Which of 11 crystals of space group I-4 that contain selenium has a static permittivity of 9.87, to within 0.10? Candidates are calculated one after another with PBEsol in the unnamed code.

The following table lists the band gap of the candidates, taken from previous calculations.

```json
[
  {"candidate": "AlCu2BSe4", "band gap (eV)": 1.379},
  {"candidate": "ZnGa2Se4", "band gap (eV)": 1.452},
  {"candidate": "Ga2CdSe4", "band gap (eV)": 1.366},
  {"candidate": "BeSeO4", "band gap (eV)": 4.286},
  {"candidate": "LiAl2AgSe4", "band gap (eV)": 2.010},
  {"candidate": "AlAgSiSe4", "band gap (eV)": 1.837},
  {"candidate": "GaCuSiSe4", "band gap (eV)": 1.423},
  {"candidate": "ZnAl2Se4", "band gap (eV)": 2.203},
  {"candidate": "CaMgGaAgSe4", "band gap (eV)": 1.345},
  {"candidate": "LiGaSiSe4", "band gap (eV)": 2.589},
  {"candidate": "MgAlGaSe4", "band gap (eV)": 2.228}
]
```

In earlier results for crystals of space group I-4 that contain selenium, those with a larger band gap have, for the most part, a lower static permittivity. The selection of candidates takes this into account.

BeSeO4 is taken as the starting candidate, and its static permittivity is found to be 4.93.

With the value too low, AlAgSiSe4 is chosen next for its smaller band gap of 1.837 eV. The calculation returns 9.81.

This lies within the tolerance around the target of 9.87, so this crystal is the one sought. The search required two runs.